There are 10 crystals of space group P4/nmm to choose from. The aim is a bulk modulus of 242 GPa, within 5 GPa. Candidates are calculated one after the other with PBEsol in the unnamed code. Each candidate's volume per atom is available from earlier calculations. These values appear in the table that follows.

```
candidate	volume per atom (Å³)
WSiGe	14.137
YMnC	14.469
ZrTiC2	11.419
ThSbTe	28.875
In2SeS	23.171
ThSeO	18.603
ThSbS	24.119
ThSbSe	25.800
KLaZrO4	15.650
TiCuMo	14.186
```

Earlier results for crystals of space group P4/nmm show a pattern. Those with a larger volume per atom mostly have a lower bulk modulus. This guides the choice of candidates. First, ThSbSe is calculated. Its bulk modulus is 88 GPa. Too low. We move to a smaller volume per atom and select WSiGe, with 14.137 Å³. There the value is 208 GPa. The result lies below the target. We therefore turn to a crystal with a smaller volume per atom: ZrTiC2, at 11.419 Å³. Its value is 243 GPa. The search is complete after three runs. This is the crystal sought.